Target: a phonon-limited resistivity at 300 K of 11.7 μΩ cm for TaB2 (P6/mmm), with a tolerance of 0.1 μΩ cm. The setting to vary is the pressure, and the calculations use r2SCAN in the unnamed code. Only the settings 0, 2, 4 and 8 GPa are available, so the search is limited to these values.

We start at 8 GPa and get 9.5 μΩ cm. The value from the first run, made at the extreme setting, is too low. With only one direction left, we take 4 GPa next. The result is 10.5 μΩ cm.

The linear estimate from the last two runs puts the target near -0.8 GPa. We run at 0 GPa, the closest setting available, and get 11.7 μΩ cm. That result is close enough to the target of 11.7 μΩ cm, and we stop after three runs.